**Tuning the mean nearest-neighbour distance of AlB2N3 (I-4m2) by biaxial strain in the (100) plane**

Calculations with PBEsol, run in VASP 6.6.1, were set up to find the biaxial strain in the (100) plane at which the mean nearest-neighbour distance of AlB2N3 (I-4m2) reached 1.6342 Å, give or take 0.0009 Å. Only a fixed set of settings was available for the simulations: -1, -0.5, 0, +0.5 and +1 %.

The initial run was made at 0 % and gave 1.6454 Å. The value so far was too high. Since stretching a crystal usually moves its atoms apart, the next run used -0.5 %, which gave 1.6399 Å. Fitting a straight line to the last two runs gave an estimate of about -1.02 %. The closest available setting was -1 %, and it yielded 1.6338 Å. The value was within the tolerance of the target, which ended the search after three runs.